## Finding the biaxial strain in the (11-20) plane that gives ScAuGe (P6_3mc) a chosen density

Let me now determine at which biaxial strain in the (11-20) plane the density of ScAuGe (P6_3mc) equals 9.090 g/cm³ to within 0.020 g/cm³. I calculate it with r2SCAN, running VASP. Runs are possible at 0, +1, +2 and +3 %, and at no other settings.

To start, I take 0 % and get 9.324 g/cm³.

I have a value that is too high. Because stretching a crystal usually lowers its density, the next setting to try is +2 %, and it yields 9.126 g/cm³.

I have not gone far enough yet, although the direction is right. At +3 % I get 9.035 g/cm³.

Between +2 % and +3 % there is no further setting to try, and the target 9.090 g/cm³ lies between their results. Neither result is within the tolerance. I take +2 % as the closest, giving 9.126 g/cm³, and estimate by a straight line that +2.4 % would hit the target.

The table below lists all the runs I have just described, in the order in which I made them.

| strain (%) | density (g/cm³) |
|---|---|
| 0 | 9.324 |
| 2 | 9.126 |
| 3 | 9.035 |